**Screening crystals of two elements for a crystal with a given density**

Among 9 crystals of two elements, we look for a density of 2.3 g/cm³, within 0.4 g/cm³, by computing one candidate at a time with MS2 in VASP. The candidates and their known mean atomic mass are as follows.

| candidate | structure | mean atomic mass (u) |
|---|---|---|
| YbTe | rock salt | 150.3 |
| AlRe2 | I4/mmm | 133.1 |
| HfO | P-62m | 97.2 |
| Al2O3 | R-3c | 20.4 |
| SrCl2 | Pnnm | 52.8 |
| WMo2 | P4/mmm | 125.2 |
| NbP | NiAs type | 61.9 |
| PbS | P6_3/mmc | 119.6 |
| SiO2 | P6_3/mmc | 20.0 |

Earlier results for crystals of two elements show that those with a higher mean atomic mass mostly have a higher density, and this guides the choice of candidates.

The first candidate is YbTe, whose density comes out at 8.1 g/cm³. This is too high, so we turn to a crystal with a lower mean atomic mass: HfO, with a mean atomic mass of 97.2 u, gives 13.3 g/cm³. The rule of thumb fails for HfO, whose result lies further from the target. The mean atomic mass alone thus does not determine the result, and we continue. Since the result is too high, the next candidate has a lower mean atomic mass. SiO2 (20.0 u) gives 2.0 g/cm³. The value matches the target of 2.3 g/cm³ within the tolerance, so this crystal ends the search after three runs.